Let's find, for Ta3Pt5W2 (P4/mmm), the biaxial strain in the (001) plane at which the density is 19.961 g/cm³, allowing 0.020 g/cm³ either way. The calculations are done with PBE+rVV10L in VASP. Our options for the calculation are -2.25, -1.5, -0.75 and 0 %. Any answer has to be one of these.

Starting with -0.75 %, the result is 19.798 g/cm³.

With the value too low, and given that stretching a crystal usually lowers its density, the next setting to try is -2.25 %. It gives 20.127 g/cm³.

From a linear estimate based on the last two runs, the target should be near -1.49 %, so the next run is at -1.5 %, the nearest available, giving 19.963 g/cm³.

Here the result is inside the tolerance, and the search is done after three runs.